One at a time, 13 crystals of space group Pm are examined with LDA in CP2K to find a crystal whose band gap comes to 0.65 eV, within 0.08 eV. The candidates are listed below together with their mean atomic mass, which is known beforehand.

| candidate | mean atomic mass (u) |
|---|---|
| Si3Ge3Sn2 | 67.4 |
| Sn6Te2Se3S | 103.0 |
| GaInSb2N4 | 60.5 |
| GeSnSb4Te5S3 | 100.9 |
| Zr2Si2GeSnN8 | 38.7 |
| Ge12SnC3 | 64.1 |
| Y3AlGa3InN8 | 45.6 |
| B2AsP | 31.9 |
| TiCdH2O4 | 28.3 |
| Al6Sb3As2P | 59.0 |
| ScAl2GaP4 | 36.6 |
| B2SbAs | 54.6 |
| ZrTiS6 | 41.4 |

Among crystals of space group Pm, previous calculations indicate that a higher mean atomic mass usually goes with a smaller band gap. This trend informs which candidate to examine next.

1. The search starts with Ge12SnC3, which gives 0.00 eV.
2. With the value below the target, Y3AlGa3InN8 is chosen for its lower mean atomic mass of 45.6 u. Its result is 1.18 eV.
3. A linear estimate from the last two results gives a mean atomic mass of about 53.9 u. B2SbAs is nearest among those left. Its mean atomic mass is 54.6 u, and it gives 0.76 eV.
4. The target should lie near a mean atomic mass of 57.0 u, by a straight line through the last two results. Al6Sb3As2P has 59.0 u, the nearest value left. The calculation gives 0.65 eV.

This is the crystal the search was meant to find, and it took four runs to reach it.